**A search of crystals of four elements for a given effective electron mass**

Given 11 crystals of four elements, we look for one whose effective electron mass equals 0.16 mₑ within 0.04 mₑ, calculating candidates one by one with LDA in VASP. All structures had been relaxed with PBE before these calculations were made.

The table lists the minimum direct gap of every candidate, taken from earlier calculations.

| candidate | minimum direct gap (eV) |
|---|---|
| Ba4Zr5PbO15 (Cmmm) | 3.26 |
| Sr2TiPbO6 (P4/mmm) | 0.79 |
| Li2TaPO6 (R-3) | 3.80 |
| Sr2ZrSnO6 (C2/m) | 3.74 |
| CaZr2SnO6 (Pmm2) | 3.01 |
| ZrHfGe2O8 (P2) | 3.28 |
| VAlCd4O8 (P2/m) | 0.39 |
| Sr2ZrPbO6 (C2/m) | 1.95 |
| K4TaSbO6 (P3) | 2.97 |
| Cs2LiSbBr6 (Amm2) | 0.50 |
| LaYSc2O6 (R32) | 3.81 |

Earlier results for crystals of four elements show that those with a larger minimum direct gap mostly have a larger effective electron mass. This guides the choice of the next candidate.

1. For Ba4Zr5PbO15, the first candidate, the calculation gives 0.52 mₑ.
2. This result is too high. A crystal with a smaller minimum direct gap is tried next. That is Sr2ZrPbO6, with a minimum direct gap of 1.95 eV. It gives 0.38 mₑ.
3. The result exceeds the target. We therefore choose Sr2TiPbO6, whose minimum direct gap is smaller (0.79 eV), and obtain 0.19 mₑ.

The search therefore ends with this crystal.